For Ga4Sb3P (P-43m), the question is what strain along [111] under uniaxial stress gives a volume per atom of 26.24 Å³, within 0.04 Å³. Runs at different settings were calculated in the unnamed code with r2SCAN. Calculations can only be carried out at the following settings: -4.5, -3, -1.5 and 0 %.

The value at 0 %, the first setting tried, is 26.49 Å³. At this stage the value is too high. Since stretching a crystal usually gives it more volume, the search moved to -3 %, and the calculation there gave 26.00 Å³.

Drawing a straight line through the last two results puts the target at about -1.5 %. The closest available setting is -1.5 %, and there the value is 26.24 Å³. This value is within the tolerance, so -1.5 % is the answer, with 26.24 Å³. In total, three runs were needed.